The question addressed here is at which number of layers the minimum direct gap of GeSe (Pnma) comes to 1.124 eV within 0.010 eV. Calculations with rev-vdW-DF2 in VASP provide the answer. Calculations are available only at the settings 1, 2, 3 and 4 layers.

Starting at 4 layers, the calculation returns 0.886 eV.
The value from the first run, made at the end of the available range, is too low. The search accordingly moves to the settings that remain on one side, beginning with 2 layers, which gives 1.003 eV.
The direction was correct but the change too small. A run further on, at 1 layer, yields 1.129 eV.
The result therefore matches the target of 1.124 eV within the tolerance, and no further runs are needed.